### Searching crystals of space group I4/mmm that contain cobalt for a wanted degree of spin polarisation near the Fermi level

Here we search 8 crystals of space group I4/mmm that contain cobalt for a degree of spin polarisation near the Fermi level of 47.9 %. The tolerance is 2.0 %. We calculate one candidate after the other with r2SCAN in VASP. We already know the volume per atom of each candidate from earlier calculations:

\begin{tabular}{lr}
\hline
candidate & volume per atom (Å³) \\
\hline
Co3Pd2Pt2 & 13.402 \\
CaCo2As2 & 16.235 \\
FeCo2Pd & 12.309 \\
CoCu8 & 11.515 \\
Co3Ni2Pt2 & 12.206 \\
SrCo2As2 & 18.107 \\
Co5Ni4 & 10.603 \\
CoNi3 & 10.591 \\
\hline
\end{tabular}

Earlier results for crystals of space group I4/mmm that contain cobalt show that those with a larger volume per atom mostly have a lower degree of spin polarisation near the Fermi level. We use this to guide the choice.

First candidate: CoCu8. Its degree of spin polarisation near the Fermi level is 9.8 %. That is too low. So next we pick a crystal with a smaller volume per atom: CoNi3, at 10.591 Å³. It gives 71.7 %. Draw a straight line through the last two results. It reaches the target near a volume per atom of 10.946 Å³. The closest remaining candidate is Co5Ni4 (10.603 Å³), and it gives 71.1 %. After three runs, the search stops here without a match. The results so far, read together with the rule that guided the search, put the wanted volume per atom between 10.603 Å³ and 11.515 Å³. None of the untried candidates falls in that range. The closest result was for Co5Ni4, at 71.1 %.